Exercise: at which pressure does the minimum direct gap of In2O3 (Ia-3) reach 1.295 eV, within 0.020 eV? We answer this with calculations using optB88-vdW in CP2K. The atomic positions and cells had already been relaxed with PBE. The allowed settings are 0, 3, 6, 9 and 12 GPa. We cannot run a calculation at any other setting.

The first run is at 9 GPa. It gives 1.210 eV. We are too low, but one run cannot show the way. The next run is at 3 GPa. It gives 1.016 eV. Fit a straight line to the last two points. The target falls at about 11.6 GPa. So the next run is at 12 GPa. It gives 1.300 eV. This meets the target of 1.295 eV within the tolerance. The search took three runs.